The aim is a density of states near the Fermi level of 0.716 states/eV per atom for LaInAg2 (Heusler), within 0.010 states/eV per atom, by changing the share of In replaced by Mg. Each setting was calculated with PBE, using CP2K 2026.2. The structures were not relaxed with the same method. That step had been done with r2SCAN beforehand. One thing to be aware of is that the setting cannot be varied freely. Runs are possible at 0, 25, 50, 75 and 100 % and at no other values.

I started at 50 %, which gives 0.593 states/eV per atom. That is too low, and one run alone does not tell which way to go, so the second run is at 25 %. It gives 0.513 states/eV per atom. From the last two runs, a linear estimate gives about 88 %. Taking the nearest available setting, 100 %, the result is 0.714 states/eV per atom. This one is on target. With 100 %, the value comes out at 0.714 states/eV per atom, after three runs in total.